The task is to find the biaxial strain in the (0001) plane at which WS2 (P6_3/mmc) has a mean nearest-neighbour distance of 2.412 Å. A deviation of 0.001 Å is allowed. Each run is a calculation with vdW-DF-cx, done in SIESTA 5.4.2. Calculations are available only at -2, -1, 0, +1 and +2 %.

Start with 0 %. The calculation returns 2.418 Å.

We have a value that is too high. It is known that stretching a crystal usually moves its atoms apart. This points to -2 % as the next setting. That run gives 2.407 Å.

By a linear estimate, the target is reached at about -1.1 %. We take -1 %, the nearest setting. The run gives 2.412 Å.

This meets the target of 2.412 Å within the tolerance. The search took three runs.